Which pressure gives KNbO3 (R3m) a lattice parameter c of 6.927 Å, within 0.005 Å? This is found by calculation, with PW91 in SIESTA. No setting other than 0, 2, 4 and 6 GPa can be run.

The first run, at 0 GPa, gives 7.034 Å. The value so far is too high. Since pressure usually shortens the lattice parameters, the next setting is 2 GPa, on the side this points to. It gives 6.993 Å.

Drawing a straight line through the last two results puts the target near 5.2 GPa. At 6 GPa, the nearest available, the value is 6.927 Å. The result is within the tolerance. The search is complete after three runs.